## Which of the crystals of space group P-6m2 that contain germanium comes closest to a target density?

Among 14 crystals of space group P-6m2 that contain germanium, one with a density of 9.4 g/cm³, within 0.2 g/cm³, is to be found. Candidates are calculated one by one with PET-OMat-S in UPET 0.3.1. For each candidate, the mean atomic mass is known in advance. It is listed here.

| candidate | mean atomic mass (u) |
|---|---|
| Ni2Ir2SiGe | 100 |
| ZrPd6Si3Ge3 | 79 |
| Ge3Sn | 84 |
| TiNiPd2Ge2 | 77 |
| Co2Pd2SiGe | 72 |
| CdNi2Ag2Ge | 86 |
| Ru3Ge2 | 90 |
| Na6GeS | 30 |
| ZrGeN2 | 48 |
| Li4InGe | 36 |
| TiPd6Si3Ge3 | 76 |
| Cr3Fe3Ge2 | 59 |
| HfPd6Si3Ge3 | 86 |
| Fe2SiGe | 53 |

Among crystals of space group P-6m2 that contain germanium, a higher mean atomic mass mostly goes with a higher density, according to earlier results. This helps us choose the next candidate.

A calculation for Fe2SiGe comes first and yields 6.5 g/cm³. The result is below the target. The next candidate should have a higher mean atomic mass, so we take TiPd6Si3Ge3 (76 u) and obtain 7.9 g/cm³. The value falls short, which points to a crystal with a higher mean atomic mass. For CdNi2Ag2Ge (mean atomic mass 86 u) the calculation yields 9.3 g/cm³. The result fits the target of 9.4 g/cm³, so this is the crystal we wanted. In all, the search took three runs.